Among 12 point defects in crystals that contain hafnium, I searched for one with a gap between filled and empty levels of 0.93 eV, within 0.08 eV. The calculations used r2SCAN in VASP, one candidate per run.

From earlier calculations we have the distance to the site's neighbours for each candidate:

```
candidate  crystal structure                      defect  mean distance to neighbours (Å)
Zr3HfO8                I-42m                     16.7% Y                           2.2614
ZrHf3O8                I-42m  Cu-doped, cell of 24 atoms                           1.9423
HfTiO4               P-42_1m   N-doped, cell of 24 atoms                           2.0889
ZrHfO4                I4_1/a                     6.25% N                           2.1335
HfSnO4                  Cmmm  Si-doped, cell of 24 atoms                           1.8543
Hf2N2O                  C2/m                     8.33% C                           2.2110
Hf3N4                  I-43d  Cr-doped, cell of 28 atoms                           2.2943
HfSnS4                  Imma  Br-doped, cell of 24 atoms                           2.8840
HfSiO4                  Cmmm   Y-doped, cell of 24 atoms                           2.1849
Mg2Hf3O8              P6_3mc  Cu-doped, cell of 26 atoms                           2.0375
SrHfO3                  Cmcm                     4.17% N                           2.1321
HfO2                P4_2/nmc  Rh-doped, cell of 24 atoms                           1.9870
```

I went by a trend seen in earlier results for point defects in crystals that contain hafnium. Those with a larger distance to the site's neighbours mostly have a smaller gap between filled and empty levels.

Si-doped HfSnO4 came first. Its gap between filled and empty levels is 3.11 eV.

The result is above the target. I moved to a crystal with a larger distance to the site's neighbours, Cr-doped Hf3N4 with 2.2943 Å. It comes out at 0.04 eV.

A straight line through the last two points suggests a distance to the site's neighbours of about 2.1667 Å. So I took Y-doped HfSiO4, at 2.1849 Å, the closest remaining match. That gives 0.00 eV.

The rule of thumb doesn't hold for Y-doped HfSiO4. Its result moved away from the target, so distance to the site's neighbours is not the whole story. The next candidate, Rh-doped HfO2, has a smaller distance to the site's neighbours of 1.9870 Å, since the last result was too low. It gives 0.96 eV.

That matches the target of 0.93 eV. The search ends with this crystal, after four runs.